This section finds the biaxial strain in the (0001) plane that gives BN (P-6m2) a minimum optical phonon frequency of 47.8 cm⁻¹. The tolerance is 0.4 cm⁻¹. rev-vdW-DF2 calculations in VASP 6.6.1 are used. Only the settings -1, 0, +1 and +2 % can be used.

First run: 0 %, giving 48.8 cm⁻¹. This is too high. One run does not show which way to go, so a second run is made at +1 %. It gives 52.1 cm⁻¹. The step increased the distance to the target. A run at -1 %, in the other direction, gives 47.7 cm⁻¹. This is within the tolerance, so the search ends. The exact target of 47.8 cm⁻¹ lies at about -0.91 %, by interpolation between runs.